Which pressure gives SnO (Cmc2_1) a density of 6.66 g/cm³, to within 0.05 g/cm³? rev-vdW-DF2 runs in VASP settle this. Only the settings 0, 2, 4 and 6 GPa are available for runs.

At 6 GPa the first run gives 7.23 g/cm³.

So far the value is too high, and pressure raises the density. Hence the next run uses 4 GPa. Result: 6.98 g/cm³.

By a straight line through the last two points, the target lies at about 1.4 GPa. 2 GPa is nearest and gives 6.66 g/cm³.

That is within the tolerance. The search stops here, after three runs.